This search looks for the biaxial strain in the (0001) plane that brings the strain normal to the plane of ZnCdTeSe (R3m) to −1.0 % within 0.1 %. All runs use PBE in GPAW. Only the settings -1.6, -0.8, +0.8 and +1.6 % were available for the runs.

With the setting at −1.6 %, the first result is 1.1 %. With the value too high, the choice of the next setting follows from the fact that a crystal that is stretched in a plane usually gets thinner across it. It is −0.8 %, with a result of 0.5 %. The last step went the right way but not far enough, so the next run is at +1.6 %, further on. It gives −1.1 %. That result lies close enough to −1.0 %, so no further run is needed.